Calculations with PBEsol in GPAW were used to find the pressure at which the band gap of Sr2TiSnO6 (I4/m) is 3.069 eV, within 0.020 eV. Geometries come from an earlier relaxation with PBE. There are no runs outside 0, 2, 4, 6 and 8 GPa, so intermediate settings cannot be checked.

I began at 0 GPa and got 2.821 eV. Result of the first run is too low, and it was taken at the outermost setting. The search therefore continues on the only side left, with 4 GPa, giving 2.994 eV. A straight-line estimate through the last two runs gives about 5.7 GPa. Running the nearest setting, 6 GPa, yields 3.074 eV. The target was 3.069 eV, and this result is within the tolerance, which ends the search.